Crystals that contain fluorine: picking a crystal by its band gap

Which of 15 crystals that contain fluorine has a band gap of 10.112 eV, within 0.300 eV? You calculate the band gap for one candidate at a time with HSE06@PBE in GPAW. The structures come from an earlier relaxation with PBE, not with the method used here.

The table below lists the mean atomic mass of every candidate, which is already known.

```
candidate  structure  mean atomic mass (u)
BaSrF4          Imma                 50.16
CsRbF2        P4/mmm                 64.09
Rb2ClF          Pma2                 56.35
BeF2          P6_222                 15.67
Sr2NF           R-3m                 52.06
MgZnF4          Cmmm                 27.61
InBiF4          P2_1                 66.63
NaBF4           Cmcm                 18.30
Cs4RbF5         C2/m                 71.21
BaPdF4        I4/mcm                 53.29
K2ClF           Pma2                 33.16
Rb3KCl2F2         Pm                 50.55
NaLi2F3       I4/mmm                 15.64
BeF2          rutile                 15.67
BaCa2F6         Immm                 36.83
```

Past results for crystals that contain fluorine guide the search. In these crystals a higher mean atomic mass mostly means a smaller band gap. Rb3KCl2F2 comes first, with a band gap of 6.289 eV. That is too low, so the next candidate has a lower mean atomic mass: NaBF4, with 18.30 u. It gives 10.110 eV. That matches the target of 10.112 eV, and the search ends after two runs.